Using revTPSS in VASP, we calculate the electron affinity of 14 films that contain aluminium one by one until one comes within 0.1 eV of 3.9 eV. The crystal structures had been relaxed with r2SCAN before these calculations. Here is the band gap of each candidate, taken from earlier calculations.

```
candidate         crystal structure                     film  band gap (eV)
AlGa4Sb5(100)                  Imm2                    8.7 Å          0.670
AlP(11-20)                 wurtzite                    7.7 Å          1.979
Al2GaAs2P(010)                 Imm2                    5.9 Å          0.518
Sc3AlInN5(010)                 Imm2                    6.7 Å          0.959
Al7Sb2As5(110)                    –  14 Å, Sb at the surface          0.351
Al2O3(001)                     C2/m                   10.9 Å          3.020
AlAs(110)                         –  14 Å, As at the surface          0.902
AlGa2Sb2As(100)                Imm2                    8.6 Å          0.560
AlSiP3(001)                    Pnma                   12.1 Å          0.572
Al3In2P5(11-20)                 R3m                    8.0 Å          1.432
Al4GaSb5(010)                  Imm2                   10.9 Å          0.557
Al4SbAsP2(11-20)                R3m                    4.1 Å          2.068
Al7As5P2(110)                     –   14 Å, P at the surface          0.872
ScAl2InN4(11-20)               P3m1                    8.3 Å          1.540
```

In earlier results for films that contain aluminium, the crystals with a smaller electron affinity were mostly the ones with a larger band gap, so we use the band gap to guide the search. The first candidate is Al3In2P5(11-20), and its electron affinity comes out as 4.1 eV. The result is above the target, so we move to a larger band gap and try AlP(11-20), at 1.979 eV. It gives 3.9 eV. This is close enough to the target of 3.9 eV, so the search ends with this crystal after two runs.